The aim was to identify the biaxial strain in the (001) plane at which CsSnI2Br (P4/mmm) has a mean nearest-neighbour distance of 3.280 Å, within 0.002 Å. To this end, rev-vdW-DF2 calculations were carried out with CP2K 2026.2. Runs can be performed only at the settings -1.5, -0.75, 0, +0.75 and +1.5 %, and no intermediate values are accessible.

The first calculation, performed at 0 %, yielded 3.290 Å.

The value obtained so far was too high. Since stretching a crystal usually moves its atoms apart, the search moved to -0.75 %, which gave 3.280 Å. With this value, the target is reproduced within the tolerance, and the search was terminated.